Here the question is which of 10 films that contain nitrogen reaches an electron affinity of 3.60 eV, within 0.10 eV. The candidates are calculated with LDA in Quantum ESPRESSO 7.5, one at a time. Before these calculations, the structures had been relaxed with another method, r2SCAN. We begin with what is already known. Earlier calculations provide the band gap for every candidate, and these values are collected here.

```
candidate       crystal structure    film  band gap (eV)
Al3AsPN(11-20)               P3m1   5.5 Å          0.650
AlBN2(010)                     Cm   6.7 Å          2.069
InN(10-10)               wurtzite  12.3 Å          0.188
GaB2N3(100)                  Imm2   8.2 Å          2.053
CsCN(010)                    Amm2  11.5 Å          4.229
Ca2BrN(11-20)                R-3m   3.7 Å          1.124
CsCSN(100)                   Pnma  15.9 Å          4.038
Sc3InN4(100)               I4/mmm   4.5 Å          1.305
TaNO(001)                  P2_1/c  10.3 Å          1.805
InAlN2(11-20)                 R3m   9.9 Å          0.853
```

In earlier results for films that contain nitrogen, the band gap and the electron affinity have mostly moved in opposite directions, so that a larger band gap usually means a smaller electron affinity. We follow this pattern when choosing the next candidate.

The search starts with AlBN2(010), which gives 3.23 eV.

As the value falls short of the target, a crystal with a smaller band gap is chosen next. This is TaNO(001), at 1.805 eV, and the result is 5.45 eV.

Joining the last two results with a straight line points to a band gap near 2.025 eV. The closest remaining candidate is GaB2N3(100), at 2.053 eV, which yields 4.05 eV.

After three runs, it is worth taking stock. The rule behind the search, together with the values computed so far, places the wanted band gap between 2.053 eV and 2.069 eV. None of the candidates left to try has a value in that interval, so the search stops at this point. Of the crystals computed, AlBN2(010) came closest, at 3.23 eV.